The aim is to find, among 8 crystals of four elements, a crystal whose density of states near the Fermi level is 0.205 states/eV per atom to within 0.010 states/eV per atom. The density of states near the Fermi level was computed with PBE in PySCF, one candidate at a time. All structures were taken from an earlier relaxation with r2SCAN. The following table gives the known mean atomic mass of each candidate.

\begin{tabular}{lr}
\hline
candidate & mean atomic mass (u) \\
\hline
PdPt3Si3Ge (Pm) & 106 \\
RhRu3W2Mo2 (Pm) & 121 \\
AlIn2SbN2 (P3m1) & 68 \\
HgPb2Te2Se (I4mm) & 158 \\
AlIn2SbP2 (P3m1) & 73 \\
AlAsPN (Pmm2) & 37 \\
TaNbCN (P4/mmm) & 75 \\
AlBPN (Pmm2) & 21 \\
\hline
\end{tabular}

Earlier results for crystals of four elements show that those with a higher mean atomic mass mostly have a higher density of states near the Fermi level. We use this to guide the choice of candidates. A first calculation for RhRu3W2Mo2 gives 0.804 states/eV per atom. This is too high, so the next candidate should have a lower mean atomic mass. We chose AlBPN, with a mean atomic mass of 21 u, which gives 0.171 states/eV per atom. The linear estimate based on the last two results is a mean atomic mass of about 26 u. We therefore calculated AlAsPN, whose mean atomic mass of 37 u is the closest among those left, and obtained 0.200 states/eV per atom. This crystal is the one we were looking for, and the search ends here.